Question: which of 9 crystals of space group C2 that contain sulfur has a formation energy of -0.507 eV/atom, within 0.010 eV/atom? The formation energy is calculated with HSE06 in VASP 6.6.1, one candidate at a time. From earlier calculations, the candidates have the following values of mean nearest-neighbour distance.

```
candidate,mean nearest-neighbour distance (Å)
CaCu2GeSe2S2,2.347
In2Cu2Te3S,2.485
CdCu2SnSe2S2,2.401
CdAg2SiSe2S2,2.333
ZnCdCu4Sn2S8,2.357
Zr2HfTiS2O6,2.012
MgCu2GeSe2S2,2.320
Al3GaAg4S8,2.339
Cu2GePbSe2S2,2.367
```

The choice follows a trend seen in earlier results for crystals of space group C2 that contain sulfur. There, a larger mean nearest-neighbour distance mostly means a higher formation energy.

1. The search starts with Al3GaAg4S8. The result is -0.827 eV/atom.
2. That is too low. So the next candidate has a larger mean nearest-neighbour distance: CdCu2SnSe2S2, with 2.401 Å. It gives -0.507 eV/atom.

This crystal meets the target. Done.